Which of 9 films that contain magnesium has a band gap of 3.220 eV, to within 0.100 eV? The band gap is calculated with LDA in VASP 6.6.1, one candidate at a time.

For each candidate the mean nearest-neighbour distance has been calculated before, and the values are listed in the table.

| candidate | crystal structure | film | mean nearest-neighbour distance (Å) |
|---|---|---|---|
| Li3Mg2Zn5(001) | – | 7 Å, Mg at the surface | 2.57 |
| MgS(10-10) | P6_3mc | 10.3 Å | 2.36 |
| MgSnO3(0001) | R-3 | 4.6 Å | 1.92 |
| MgTe(10-10) | NiAs type | 11.0 Å | 2.89 |
| MgSiAs2(110) | I-42d | 10.5 Å | 2.38 |
| Mg2Sn(10-10) | P-62m | 4.9 Å | 2.97 |
| MgHgS2(11-20) | R3m | 6.1 Å | 2.40 |
| MgAg(10-10) | R-3m | 4.3 Å | 2.74 |
| MgCuO2(001) | I4_1/amd | 4.5 Å | 2.00 |

Earlier results for films that contain magnesium show that those with a larger mean nearest-neighbour distance mostly have a smaller band gap. We use this to guide the choice.

We begin with MgSiAs2(110), and its band gap is found to be 0.909 eV. The target has not been reached, and so the next choice is MgCuO2(001), with a smaller mean nearest-neighbour distance (2.00 Å). This gives 0.000 eV. With MgCuO2(001) the value has moved the wrong way, which shows that the mean nearest-neighbour distance is not the only factor. We carry on with the search. To bring the value up, we move to MgSnO3(0001), whose mean nearest-neighbour distance of 1.92 Å is smaller. Its result is 3.225 eV. With this result we have found the crystal sought, and the search ends.